Search over thickness of a film with (110) faces for a target surface energy of TiN (rock salt)

Calculations with PBE in Quantum ESPRESSO were used to find at which thickness of a film with (110) faces the surface energy of TiN (rock salt) came to 2.649 J/m², within 0.009 J/m². Only 4.5, 7.5, 10.5 and 13.5 Å were available as settings for the runs.

A first run was made at 7.5 Å, giving 2.697 J/m². The value exceeded the target, and one run alone gave no direction. A run at 13.5 Å followed and gave 2.629 J/m². The runs at 7.5 Å and 13.5 Å bracketed the target. A run at 10.5 Å, between the two, gave 2.654 J/m². Since this lay within the tolerance, the search was complete.